Mean nearest-neighbour distance across crystals that contain zirconium: looking for a match

I want to find which of 8 crystals that contain zirconium has a mean nearest-neighbour distance of 2.20 Å, within 0.02 Å. I calculate the mean nearest-neighbour distance for one candidate at a time with PET-MAD-S 1.6+D3(BJ) in UPET 0.3.1. I list the known mean atomic mass of every candidate here:

| candidate | structure | mean atomic mass (u) |
|---|---|---|
| ZrHfO4 | P2_1/m | 55.6 |
| Li2ZrF6 | P-31m | 24.3 |
| ZrSn3Se3S5 | P1 | 70.4 |
| Zr2TiO6 | P-3m1 | 36.3 |
| ZrPtSe2S2 | Pm | 84.7 |
| BaSrZr2O6 | Pmm2 | 50.3 |
| ZrSiO4 | I4_1/a | 30.6 |
| Zr3Si3N8 | R-3m | 33.6 |

I go by a trend among crystals that contain zirconium: a higher mean atomic mass usually comes with a larger mean nearest-neighbour distance. First run: Li2ZrF6, with a mean nearest-neighbour distance of 1.99 Å. The result is below the target, so I picked Zr2TiO6, with a higher mean atomic mass of 36.3 u. Result: 2.11 Å. Linear estimate: mean atomic mass about 45.3 u. Nearest remaining: BaSrZr2O6, 50.3 u. Result: 2.23 Å. The search turns up nothing further. What I have so far, together with the rule behind the search, places the wanted mean atomic mass between 36.3 u and 50.3 u. I have no untried candidate in that range. My closest result remains 2.23 Å, for BaSrZr2O6.